Looking through crystals that contain indium for a target mean nearest-neighbour distance

This search goes through 8 crystals that contain indium, calculating one mean nearest-neighbour distance at a time with PET-OMAD-S in UPET 0.3.1, until one comes within 0.0300 Å of 2.4373 Å. Here are the candidates with their mean atomic mass, which is known in advance.

```
candidate	structure	mean atomic mass (u)
Li4In2CdPd	R3m	59.5
AlIn2AsP2	P3m1	65.6
InBN2	Cm	38.4
Al2In3P5	R3m	55.3
InBSb2	P-4m2	92.3
Al3In	P6_3/mmc	48.9
InAgAu	half-Heusler	139.9
Al7InN8	Cm	26.0
```

Earlier results for crystals that contain indium show that those with a higher mean atomic mass mostly have a larger mean nearest-neighbour distance. We use this to guide the choice of the next candidate.

1. The search starts with InBN2, which gives 1.7291 Å.
2. That is too low. Moving to a higher mean atomic mass, we take InBSb2, whose mean atomic mass is 92.3 u. Its result is 2.4558 Å.

With a result this close to 2.4373 Å, this crystal is the answer, found after two runs.